This brief records a search for the strain along [010] under uniaxial stress that brings the density of Zr2TiTa5Si4 (Cmm2) to 10.486 g/cm³, to within 0.010 g/cm³, using r2SCAN as implemented in VASP. Calculations are available only at the following settings: -3, -2, -1 and 0 %.

The run at 0 % returns 10.351 g/cm³. At this stage the result is too low. It is known that stretching a crystal usually lowers its density. The search therefore moves to -2 %, where the value is 10.457 g/cm³.

On a linear estimate from the last two runs, about -2.5 % is required. The run at -3 %, closest to this, gives 10.512 g/cm³. No available setting meets the tolerance. The target of 10.486 g/cm³ lies between the results for -3 % and -2 %, which are neighbouring settings, yet neither result is close enough. The nearest is -3 %, with 10.512 g/cm³. Linear interpolation between the two results reaches the target at about -2.5 %.